Using PBE in CP2K, we searched for the biaxial strain in its plane at which the mean nearest-neighbour distance of GeSb2Te2Se2 (single layer) equalled 2.907 Å within 0.002 Å. Calculations were limited to the settings 0, +1.2, +2.4 and +3.6 %.

Starting at 0 %, we found 2.894 Å.

The result so far was too low. Since stretching a crystal usually moves its atoms apart, the next run used +2.4 %, which gave 2.919 Å.

Treating the last two results as lying on a straight line gave an estimate of about +1.2 %, so the next run was made at +1.2 %, yielding 2.907 Å.

With 2.907 Å at +1.2 %, the target of 2.907 Å was met after three runs.